# Setting the pressure to reach a target mean nearest-neighbour distance in CsBr (rock salt)

This section finds the pressure that gives CsBr (rock salt) a mean nearest-neighbour distance of 3.3813 Å, within 0.0070 Å. All runs used LDA as implemented in CP2K 2026.2. Only 0, 1, 2 and 3 GPa are available as settings for the runs.

The run at 0 GPa gives 3.5319 Å. The current result is too high. Because pressure usually brings the atoms closer together, the search moved to 1 GPa, which gave 3.4714 Å. The step was in the right direction but too short. A run at 3 GPa gives 3.3854 Å. This lies within the tolerance, which ends the search after three runs.